The elastic constant C33 across crystals of space group I4_1/amd and the choice of a candidate

We search 10 crystals of space group I4_1/amd for a crystal with an elastic constant C33 of 187.0 GPa, accepting deviations up to 10.0 GPa. Each candidate is calculated separately with SevenNet-0 in SevenNet 0.13.0.

The table below gives, for each candidate, the mean nearest-neighbour distance obtained in earlier calculations.

\begin{tabular}{lr}
\hline
candidate & mean nearest-neighbour distance (Å) \\
\hline
SnSiO4 & 1.7248 \\
TiO2 & 1.9518 \\
HfNbO4 & 2.1912 \\
SnO2 & 2.0873 \\
CaZnO2 & 2.1111 \\
BSbO4 & 1.5894 \\
ZrSiO4 & 1.7283 \\
ZrSiS4 & 2.2143 \\
HfO2 & 2.0703 \\
LuAsS4 & 2.3034 \\
\hline
\end{tabular}

In earlier results for crystals of space group I4_1/amd, those with a larger mean nearest-neighbour distance have mostly shown a lower elastic constant C33, and the selection of candidates relies on this. For SnSiO4, with which the search opens, the result is 419.6 GPa. To bring the value down toward the target, a crystal with a larger mean nearest-neighbour distance is chosen next: CaZnO2, at 2.1111 Å, which gives 271.8 GPa. The result is above the target, so we continue with LuAsS4, a candidate with a larger mean nearest-neighbour distance (2.3034 Å), and obtain 140.8 GPa. The straight line through the last two results hits the target near 2.2356 Å in mean nearest-neighbour distance. Of the crystals left, ZrSiS4 is nearest, with 2.2143 Å. It comes out at 187.8 GPa. The crystal therefore matches the target within the tolerance and is the one the search was looking for.